We look for the pressure that brings the lattice parameter c of ZnAlGaSe4 (I-4) to 10.75 Å, with a tolerance of 0.01 Å. The calculations use LDA as implemented in CP2K. The calculations are limited to a fixed set of settings, namely 0, 0.5, 1 and 2 GPa.

At 2 GPa, the starting point, the result is 10.69 Å.

It is well established that pressure usually shortens the lattice parameters. With the current value too low, the sensible next choice is 1 GPa, and it yields 10.75 Å. The result falls within the tolerance, which completes the search in two runs.